We looked for a crystal among 13 crystals of space group P3m1 whose maximum zone-centre phonon frequency without LO shift is 1126 cm⁻¹, within 20 cm⁻¹, calculating one candidate at a time using PBEsol in VASP 6.6.1.

Previous calculations already provide the mean nearest-neighbour distance for all candidates. They are collected in the table.

| candidate | mean nearest-neighbour distance (Å) |
|---|---|
| GaAuPdSb | 2.66 |
| HgSnS2 | 2.78 |
| Hg2TeS | 2.62 |
| InCuSe2 | 2.45 |
| HfTiCN | 2.19 |
| LiCuBrF | 2.07 |
| B2SbAs | 2.12 |
| MgSiSb2 | 2.61 |
| Y2GaBN4 | 1.88 |
| BeSnPbSe3 | 2.60 |
| AlGa3P2N2 | 2.05 |
| AlIn2P3 | 2.45 |
| NbCrC | 2.03 |

Earlier data on crystals of space group P3m1 point the way here. Those with a larger mean nearest-neighbour distance mostly show a lower maximum zone-centre phonon frequency without LO shift.

First in line is MgSiSb2. Its maximum zone-centre phonon frequency without LO shift is 352 cm⁻¹. Too low, so we looked for a smaller mean nearest-neighbour distance. The choice is Y2GaBN4, whose mean nearest-neighbour distance is 1.88 Å, and the result is 1129 cm⁻¹. That matches the target of 1126 cm⁻¹, and the search ends with this crystal.